Tuning the strain normal to the plane of Mg3Al2O6 (R3m) by biaxial strain in the (0001) plane

Question: at which biaxial strain in the (0001) plane does the strain normal to the plane of Mg3Al2O6 (R3m) come to 0.53 %, within 0.10 %? I answer it with PET-MAD-S 1.6 calculations in UPET. The available settings are -1.6, -0.8, +0.8 and +1.6 %, and nothing in between.

Starting point +1.6 %. Result: -0.99 %. I need to correct a value that is too low. Given that a crystal that is stretched in a plane usually gets thinner across it, the setting to try is +0.8 %. It yields -0.50 %. A linear estimate gives about -0.88 %. I take -0.8 %, the nearest setting, and get 0.50 %. This result is within the tolerance, so no further runs are needed.